Which of 13 crystals that contain gallium has an effective hole mass of 0.360 mₑ, within 0.050 mₑ? We calculated the effective hole mass for one candidate at a time with RPBE in GPAW. Before the calculations, the structures were relaxed using PBEsol.

Earlier calculations give the minimum direct gap of each candidate:

| candidate | structure | minimum direct gap (eV) |
|---|---|---|
| AlGaIn2O6 | P-6m2 | 2.285 |
| ScGaSb2 | P3m1 | 0.616 |
| ScGaAs2 | P3m1 | 1.041 |
| GaInTeS | Pmn2_1 | 1.115 |
| ScGaO3 | P6_3/mmc | 3.140 |
| AlGa2N3 | P6_3mc | 2.661 |
| GaInO3 | P6_3/mmc | 1.913 |
| AlGaInP3 | P3m1 | 1.283 |
| GaBiO3 | P6_3/mmc | 1.879 |
| AlGa2P2N | Imm2 | 0.514 |
| ScAlGa4In2Se12 | P1 | 0.932 |
| AlGa3In2N6 | P31m | 1.364 |
| GaAlN2 | C2 | 2.283 |

For crystals that contain gallium, earlier results show that a larger minimum direct gap mostly goes with a larger effective hole mass. The choice of candidate follows this.

We began with AlGaInP3, which gives 0.264 mₑ. Below the target, hence a larger minimum direct gap: GaBiO3, with 1.879 eV, gives 1.292 mₑ. From the last two runs, a linear estimate points to a minimum direct gap of about 1.339 eV. AlGa3In2N6, with 1.364 eV, is closest among the rest and yields 0.409 mₑ. This meets the target of 0.360 mₑ, so it is the crystal in question.